Share of Te replaced by S and the mean nearest-neighbour distance of Bi4Sb2Te9 (single layer)

The task for Bi4Sb2Te9 (single layer) is to find the share of Te replaced by S that brings its mean nearest-neighbour distance to 2.8468 Å, within 0.0300 Å, using PET-OMAD-S calculations in UPET 0.3.1. We can run at 0, 22.2, 66.7, 88.9 and 100 %, with nothing in between.

A first run is made at 22.2 % and gives 2.9091 Å.

Above target so far. To find out which way to go, the next run is at 88.9 % and gives 2.7127 Å.

Since the results at 22.2 % and 88.9 % bracket the target, 66.7 % is tried next and gives 2.7806 Å.

Search ends without a match. The target of 2.8468 Å lies between the results for 22.2 % and 66.7 %, which are neighbouring settings, but neither is within tolerance. Closest is 22.2 % at 2.9091 Å. A straight line between the two results reaches the target at about 44 %.

Every run mentioned above appears in the table below, in run order.

| share replaced (%) | mean nearest-neighbour distance (Å) |
|---|---|
| 22.2 | 2.9091 |
| 88.9 | 2.7127 |
| 66.7 | 2.7806 |